Target: a maximum zone-centre phonon frequency without LO shift of 235 cm⁻¹, within 20 cm⁻¹. Candidates: 8 crystals that contain lanthanum. I calculate them one by one with PBEsol, in VASP 6.6.1.

Each candidate's mean nearest-neighbour distance, taken from earlier calculations, is shown below.

<table>
<tr><th>candidate</th><th>structure</th><th>mean nearest-neighbour distance (Å)</th></tr>
<tr><td>SrLaAlO4</td><td>I4mm</td><td>2.0764</td></tr>
<tr><td>LaNi2</td><td>cubic Laves</td><td>2.7048</td></tr>
<tr><td>La2I3Br3</td><td>P-6</td><td>3.1636</td></tr>
<tr><td>LaPtSb</td><td>P-6m2</td><td>2.8619</td></tr>
<tr><td>La2SO2</td><td>P-3m1</td><td>2.5202</td></tr>
<tr><td>LaRu2</td><td>cubic Laves</td><td>2.8414</td></tr>
<tr><td>La2YCu3O6</td><td>C2/m</td><td>1.9416</td></tr>
<tr><td>LaZn</td><td>CsCl type</td><td>3.1938</td></tr>
</table>

For crystals that contain lanthanum, I know from earlier results that the maximum zone-centre phonon frequency without LO shift is mostly lower when the mean nearest-neighbour distance is larger. I pick candidates accordingly.

First candidate: La2SO2. Result: 404 cm⁻¹. The result is above the target, so the next pick has a larger mean nearest-neighbour distance. That is LaRu2, with 2.8414 Å, and it gives 239 cm⁻¹. So this is the one, and I stop here.